### Searching crystals of space group Cmcm for a given maximum zone-centre phonon frequency without LO shift

Among 10 crystals of space group Cmcm, which one has a maximum zone-centre phonon frequency without LO shift of 431 cm⁻¹, within 10 cm⁻¹? I find out with PET-OMAD-S calculations in UPET 0.3.1, one crystal at a time.

The table below lists the mean nearest-neighbour distance of each candidate, taken from earlier calculations.

```
candidate  mean nearest-neighbour distance (Å)
ScSi                                      2.58
Sn                                        2.82
Zn2PdPt                                   2.63
ZrSi                                      2.59
NbSi                                      2.50
VGaO4                                     1.75
HfSi                                      2.55
TiSi2                                     2.49
HfNi                                      2.61
CaGe                                      2.82
```

Among crystals of space group Cmcm, earlier results show that a larger mean nearest-neighbour distance mostly comes with a lower maximum zone-centre phonon frequency without LO shift. So I use the mean nearest-neighbour distance to decide which candidate to try.

1. I begin the search with ScSi and obtain 402 cm⁻¹.
2. Too low. The next candidate should have a smaller mean nearest-neighbour distance, so I pick HfSi (2.55 Å), which gives 399 cm⁻¹.
3. The rule of thumb fails for HfSi, whose result moved away from the target. Clearly mean nearest-neighbour distance does not decide everything. I continue. I need a higher value, so I go to a crystal with a smaller mean nearest-neighbour distance. For NbSi, with 2.50 Å, I get 426 cm⁻¹.

This is the crystal I was after, which ends the search.